The target is a mean nearest-neighbour distance of 1.50 Å, within 0.06 Å. The candidates are 13 crystals of two elements. Each is calculated in turn with r2SCAN+D3(BJ) in VASP.

The following table shows the mean atomic mass for each candidate. These values are known in advance.

\begin{tabular}{lr}
\hline
candidate & mean atomic mass (u) \\
\hline
PdBi2 (C2/m) & 174.8 \\
NbH5 (I4/m) & 16.3 \\
La3Al (Cu3Au type) & 110.9 \\
HfTe2 (R-3m) & 144.6 \\
RuO4 (C2/c) & 33.0 \\
CuBr (P4/nmm) & 71.7 \\
HgI (zinc blende) & 163.7 \\
PCl2 (P-1) & 34.0 \\
PtP2 (CdI2 type) & 85.7 \\
NbF5 (I4/m) & 31.3 \\
BeSe (NiAs type) & 44.0 \\
VO4 (C2/c) & 23.0 \\
YCl (CsCl type) & 62.2 \\
\hline
\end{tabular}

Earlier results for crystals of two elements show a pattern. Those with a higher mean atomic mass mostly have a larger mean nearest-neighbour distance. This guides the choice.

YCl is calculated first. Its mean nearest-neighbour distance is 2.97 Å. The result lies above the target. So we move to a lower mean atomic mass. NbH5, with 16.3 u, gives 1.52 Å. This crystal is the one we were looking for. The search ends.